So here's the problem: of 11 crystals of space group P6_3/mcm, which one has a Debye temperature of 423 K, to within 6 K? We'll compute the Debye temperature one candidate at a time, with MACE-MPA-0 in MACE.

For each candidate the mean atomic mass is already available, as listed below.

| candidate | mean atomic mass (u) |
|---|---|
| Ti3V2Ge3 | 58 |
| Sc5CoSb3 | 72 |
| Sc5FeSb3 | 72 |
| Zr5Bi3P | 124 |
| Zr3Ta2Si3 | 90 |
| Lu2Si3O9 | 41 |
| Sc5PtSb3 | 87 |
| Hf3Ta2Al3 | 122 |
| Sc5NiSb3 | 72 |
| Li2CS3 | 20 |
| Zr5Bi3As | 129 |

The choice is guided by earlier results for crystals of space group P6_3/mcm, in which a higher mean atomic mass mostly came with a lower Debye temperature.

We start with Sc5FeSb3, and its Debye temperature comes out at 295 K.

The result is below the target, so we pick a crystal with a lower mean atomic mass, namely Li2CS3 at 20 u, and get 421 K.

This result falls within the tolerance, which makes this crystal the one being looked for.